At what strain along [001] under uniaxial stress does the volume per atom of ZrHfTi2O8 (C222) reach 13.211 Å³, to within 0.006 Å³? In this example we answer that question with MACE-MPA-0 calculations in MACE. Only the following settings are available for the runs: 0, +1.2, +2.4 and +3.6 %.

We begin at +1.2 %, which gives 13.247 Å³. With the value currently too high, we can use the fact that stretching a crystal usually gives it more volume. This points us to 0 %, which gives 13.211 Å³. That meets the target: at 0 % the value is 13.211 Å³.